**The density of Cu3Au (Cu3Au type) as a function of biaxial strain in the (001) plane**

Using LAMMPS with EAM, we search for the biaxial strain in the (001) plane giving Cu3Au (Cu3Au type) a density of 12.26 g/cm³, within 0.01 g/cm³. Only the settings -1.6, -0.8, 0, +0.8 and +1.6 % are available for runs.

First, at +0.8 %: 12.30 g/cm³.

So far the result is too high. Given that stretching a crystal usually lowers its density, +1.6 % is the natural next step, and it gives 12.26 g/cm³. This lies within the tolerance of the target, so the search ends after two runs.